Aim: find the thickness of a film with (100) faces at which the density of states near the Fermi level of Hf3Ge2 (P4/mbm) reaches 1.05 states/eV per atom, within 0.02 states/eV per atom. Calculations with LDA in PySCF 2.15.1 answer this. The structures used here come from a relaxation with PBEsol. That step came first. The choice of setting is limited to 3.5, 7.1, 10.6 and 14.2 Å.

At 14.2 Å, the first run gives 0.86 states/eV per atom. The value from the first run is too low. That run used an extreme setting, so only one direction is left. We take 10.6 Å next. The result is 0.93 states/eV per atom.

Not far enough yet. Going further, to 3.5 Å, gives 1.29 states/eV per atom. Between 3.5 Å and 10.6 Å the value crosses the target. A run at 7.1 Å follows and gives 1.06 states/eV per atom. This is within the tolerance. The search ends.